In this section I look for the strain along [001] under uniaxial stress that brings the minimum direct gap of Sc2TaNbO8 (P2) to 4.261 eV, within 0.005 eV, with calculations done in GPAW at the r2SCAN level. Only the settings -2.25, -1.5, -0.75 and 0 % were available for the runs.

Starting at 0 %, the calculation returns 4.172 eV. A value below the target was obtained in the first run, which used a setting at one end of the range. The search is therefore continued on the one remaining side, with -1.5 %. The result is 4.236 eV. A linear estimate from the last two runs puts the target near -2.09 %, so I chose the nearest available setting, -2.25 %, where the result is 4.264 eV. That is within the tolerance, so this run concluded the search.

For reference, every run from this search is collected in the following table, in the order they were made.

\begin{tabular}{lr}
\hline
strain (\%) & minimum direct gap (eV) \\
\hline
0 & 4.172 \\
-1.5 & 4.236 \\
-2.25 & 4.264 \\
\hline
\end{tabular}